### Finding the biaxial strain in the (0001) plane at which Mo2Se3S (P-3m1) reaches a target volume per atom

The question is at which biaxial strain in the (0001) plane the volume per atom of Mo2Se3S (P-3m1) reaches 19.579 Å³, within 0.050 Å³. We answer it with PBE+D3(BJ) calculations in VASP. Any run has to use one of -1.6, -0.8, 0, +0.8 and +1.6 %. Settings in between are not available.

The first run, at 0 %, gives 19.100 Å³. We are too low at the moment. We know that stretching a crystal usually gives it more volume. That points to +0.8 %, which gives 19.348 Å³.

The linear estimate from the last two runs is about +1.55 %. The nearest setting we can use is +1.6 %: 19.595 Å³. That is within the tolerance, so the search stops here.

Here are all of those runs together, in the order we ran them.

```json
[
  {"strain (%)": 0, "volume per atom (Å³)": 19.100},
  {"strain (%)": 0.8, "volume per atom (Å³)": 19.348},
  {"strain (%)": 1.6, "volume per atom (Å³)": 19.595}
]
```